# A wanted minimum direct gap among crystals that contain aluminium

Which of these 9 crystals that contain aluminium has a minimum direct gap of 5.48 eV, within 0.10 eV? I calculate the minimum direct gap one candidate at a time, with G0W0@PBE in VASP. The geometries come from an earlier LDA relaxation. I already have the mean atomic mass for each candidate. It is listed here:

| candidate | structure | mean atomic mass (u) |
|---|---|---|
| LiAlSe2 | R-3m | 47.97 |
| Al2InP3 | I-4m2 | 43.62 |
| Al2AsP | P-4m2 | 39.96 |
| TaAlO4 | P-4m2 | 45.32 |
| Al5GaN6 | P31m | 24.06 |
| AlN | wurtzite | 20.49 |
| GaAlSb2 | P3m1 | 85.06 |
| Al3As2P | I-4m2 | 43.63 |
| Sc2AlInO6 | R3 | 32.77 |

Among crystals that contain aluminium, a higher mean atomic mass has mostly gone with a smaller minimum direct gap in earlier results. This guides my choice.

The first calculation, for TaAlO4, gives 4.64 eV. Too low a result was obtained, and the next candidate, Al2AsP, was picked for its lower mean atomic mass of 39.96 u. Its result is 2.12 eV. The rule of thumb fails for Al2AsP: its result moved away from the target. The mean atomic mass alone is not enough. I continue. Since the value is too low, the next choice is AlN, whose mean atomic mass of 20.49 u is lower. It yields 5.99 eV. A linear estimate gives a mean atomic mass of about 23.06 u. Among the remaining candidates, Al5GaN6 is closest with 24.06 u. It gives 5.50 eV. That is the crystal sought. I needed four runs to find it.